For ZrHfS4 (single layer), the biaxial strain in its plane was sought at which the band gap equalled 2.23 eV to within 0.04 eV. All runs used HSE06 in VASP. The crystal structures had been relaxed with PBEsol beforehand. Runs were possible only at 0, +0.75, +1.5 and +3 %.

The starting point was +0.75 %. The result was 2.03 eV. Too low. A further run at 0 % was made to establish the direction and returned 1.93 eV. The value moved away from the target, so the direction was reversed. At +1.5 % the result was 2.12 eV. A straight-line estimate through the last two results gave roughly +2.37 %. Rounded to the nearest available setting, +3 %, this yielded 2.30 eV. Between the neighbouring settings +1.5 % and +3 % the result crossed 2.23 eV, but no available setting came within the tolerance. The best result was 2.30 eV, from +3 %. A linear estimate placed the crossing near +2.42 %.